Here we want to know what strain along [100] under uniaxial stress brings the volume per atom of Na2TaBiO6 (P4/mmm) to 13.75 Å³, within a tolerance of 0.02 Å³. Each step is a calculation with MACE-MPA-0 using MACE. For this question, the allowed settings are -2, -1, 0, +1 and +2 %. A run at any other setting is not possible.

Our first try is at 0 %, and it gives 13.65 Å³. So far the value is too low. Since stretching a crystal usually gives it more volume, the next setting should lie on the side this points to, so we try +1 %. It gives 13.76 Å³. That is within the tolerance of the target, so the search is finished.